### Finding the biaxial strain in the (110) plane at which CdZnS2 (P-4m2) attains a chosen volume per atom

This section concerns the biaxial strain in the (110) plane needed for the volume per atom of CdZnS2 (P-4m2) to reach 22.97 Å³, within a tolerance of 0.01 Å³. I ran SevenNet-l3i5 calculations in SevenNet at successive settings. Calculations can be carried out only at the following settings: -1, -0.5, 0, +0.5 and +1 %.

I started the search at 0 %, which gave 23.04 Å³. The value obtained so far was too high. Since stretching a crystal usually gives it more volume, I chose −0.5 % as the next setting, which gave 22.97 Å³. This lies within the tolerance around the target of 22.97 Å³, so I ended the search after two runs.